**Finding the biaxial strain in the (001) plane that gives BaTiO3 (cubic perovskite) a chosen strain normal to the plane**

Rigid-ion Morse calculations in LAMMPS 22 Jul 2025 are used to find the biaxial strain in the (001) plane at which the strain normal to the plane of BaTiO3 (cubic perovskite) equals 1.767 % to within 0.200 %. Runs are available at -1.5, -0.75, +0.75 and +1.5 % and at no other settings.

We begin at +1.5 % and obtain -1.634 %.

The value obtained so far is too low. Since a crystal that is stretched in a plane usually gets thinner across it, the next run uses +0.75 %, which gives -0.839 %.

From the last two results, a linear estimate places the target at roughly -1.71 %. The run at -1.5 %, the nearest available setting, yields 1.813 %.

The result is close enough to the target of 1.767 %, and no further runs are needed.